**Matching a target effective electron mass within crystals that contain oxygen**

I look for an effective electron mass of 0.559 mₑ, within 0.020 mₑ, among 10 crystals that contain oxygen. Each candidate is calculated separately with PBEsol in SIESTA 5.4.2. Earlier calculations give the minimum direct gap of each candidate:

<table>
<tr><th>candidate</th><th>structure</th><th>minimum direct gap (eV)</th></tr>
<tr><td>LiAlO2</td><td>I4_1/amd</td><td>6.1</td></tr>
<tr><td>Mg2Cd3O5</td><td>Imm2</td><td>0.6</td></tr>
<tr><td>Ba2TaAlO6</td><td>Fm-3m</td><td>3.6</td></tr>
<tr><td>BaZrO3</td><td>cubic perovskite</td><td>3.3</td></tr>
<tr><td>ZrSi2O6</td><td>C222</td><td>5.4</td></tr>
<tr><td>BaTiO3</td><td>P4mm</td><td>2.2</td></tr>
<tr><td>CaZn5O6</td><td>P3m1</td><td>1.0</td></tr>
<tr><td>Ba2TaAlO6</td><td>P4/mmm</td><td>1.3</td></tr>
<tr><td>Ca2TiPbO6</td><td>P4/mmm</td><td>1.2</td></tr>
<tr><td>ScTa2AgO7</td><td>P4/mmm</td><td>1.7</td></tr>
</table>

I rely on a trend seen in earlier results for crystals that contain oxygen: a larger minimum direct gap usually means a larger effective electron mass.

Ca2TiPbO6 comes first. It gives 0.195 mₑ.

Too low a result was obtained, and the next candidate, Ba2TaAlO6 (Fm-3m), was picked for its larger minimum direct gap of 3.6 eV. Its result is 0.806 mₑ.

Linear estimate: the target lies near a minimum direct gap of 2.6 eV. The closest remaining candidate is BaTiO3 (2.2 eV), which gives 0.571 mₑ.

With 0.571 mₑ, BaTiO3 meets the target. I needed three runs.